# Target maximum zone-centre vibration frequency for In4SbP3 (I-42m): search over the share of P replaced by As

The maximum zone-centre vibration frequency of In4SbP3 (I-42m) is to be brought to 297 cm⁻¹, within 3 cm⁻¹, by choice of the share of P replaced by As. Runs at several settings are calculated with PBEsol in VASP. The runs are restricted to 0, 33.3, 66.7 and 100 %.

First, 100 % is tried. This gives 214 cm⁻¹. Too low a value was returned by the first run, made at an extreme setting. This left settings on a single side, of which 66.7 % was taken next. It gave 291 cm⁻¹. The value moved toward the target without reaching it. Going further, to 33.3 %, gives 298 cm⁻¹. The search ends at 33.3 %, where 298 cm⁻¹ is obtained, after three runs.